Among 12 crystals of four elements, which one reaches a mean nearest-neighbour distance of 2.6627 Å, within 0.0200 Å? We calculate the mean nearest-neighbour distance with PET-OMAD-S in UPET, candidate by candidate.

For each candidate, the mean atomic mass is already known:

```
candidate    structure  mean atomic mass (u)
Ni3PdSi3Ge          Pm                  54.9
Mg2CuAsP          P3m1                  43.6
Na2InAuP2        P-4m2                  70.0
Al2Ga2As3P        Amm2                  56.1
Mg6SbAsP2         C2/m                  40.4
Ta2VSi3C6         P3m1                  47.4
SrMgCu2P2        P-3m1                  50.2
TiNbCN             R3m                  41.7
In2CuAgTe4         I-4                 113.9
Mg2Zn2Te3Se        R3m                  80.1
TaV2MoGe2         P4mm                  87.3
AlGa3AsP3          R3m                  50.5
```

For crystals of four elements, mean atomic mass and mean nearest-neighbour distance tend to rise together. A higher mean atomic mass mostly means a larger mean nearest-neighbour distance. This trend steers the search.

The search begins with TaV2MoGe2, which gives 2.5499 Å. Below the target, so we move to a higher mean atomic mass. In2CuAgTe4 (113.9 u) yields 2.6499 Å. That crystal meets the target of 2.6627 Å. The search ends after two runs.